At what thickness of a film with (110) faces does the electron affinity of HgTe (zinc blende) reach 3.504 eV, within 0.040 eV? We answer this with PBE calculations in CP2K. Before these calculations, the structures had been relaxed with PBEsol. Pick from 4.6, 6.9, 9.2 and 11.5 Å. Those are the only settings we can run.

First run: at 6.9 Å, we get 3.953 eV.

Too high. We do not yet know which way the setting should move. A second run at 4.6 Å gives 3.490 eV. This is close enough to the target of 3.504 eV, and we stop after two runs.